**Matching a wanted density within crystals of two elements**

To find which of 12 crystals of two elements reaches a density of 7.2 g/cm³ within 0.4 g/cm³, the candidates are calculated in turn with CHGNet 0.3.0 in the chgnet package. The search is guided by the mean atomic mass, which is known for each candidate and listed here.

```
candidate    structure  mean atomic mass (u)
SiO2             Fd-3m                  20.0
LaSi2         I4_1/amd                  65.0
YCo2       cubic Laves                  68.9
TmMg3       Cu3Au type                  60.5
AgPd            P4/mmm                 107.1
TiW               Cmmm                 115.9
CsAu         CsCl type                 164.9
NiSi2         fluorite                  38.3
Ga2O3              R3m                  37.5
AuPd3             Cmmm                 129.1
NbW               Cmmm                 138.4
AlRu         CsCl type                  64.0
```

The choice of candidates is guided by earlier results for crystals of two elements: there, a higher mean atomic mass mostly comes with a higher density. Starting with AuPd3, the calculated density is 13.4 g/cm³. To bring the value down, the next candidate should have a lower mean atomic mass. The choice is TmMg3, at 60.5 u, which gives 4.0 g/cm³. By a straight line through the two latest results, the target lies near a mean atomic mass of 83.9 u. So next is YCo2, at 68.9 u: 7.5 g/cm³. The search is complete after three runs, because this crystal matches the target within the tolerance.